At what biaxial strain in the (001) plane does Cr2TeO6 (P4_2/mnm) reach a volume per atom of 10.85 Å³, to within 0.02 Å³? Calculations with PBE in VASP 6.6.1 can settle this. You can't pick an arbitrary value here. Runs are possible only at -0.75, 0, +0.75 and +1.5 %.

The run at 0 % is the starting point, and it yields 10.74 Å³.

At this point the result is too low. The physics helps here: stretching a crystal usually gives it more volume. So +0.75 % is the sensible next step, and it returns 10.85 Å³. The result is within the tolerance around the target, which ends the search after two runs.